The aim is to find the pressure at which the lattice parameter c of CoPtO2 (R-3m) comes to 17.6842 Å, within 0.0080 Å. Calculations with PBEsol in VASP 6.6.1 are used for this. Runs can be carried out at the following settings only: 0, 5, 10 and 15 GPa.

At 15 GPa, the first calculation yields 17.5929 Å. The value obtained is too low. Physically, pressure usually shortens the lattice parameters. The search accordingly proceeds to 10 GPa, with a result of 17.6394 Å.

A linear estimate through the two latest runs gives about 5.2 GPa. The run at the nearest setting, 5 GPa, yields 17.6895 Å. This agrees with the target of 17.6842 Å within the tolerance. The search stops.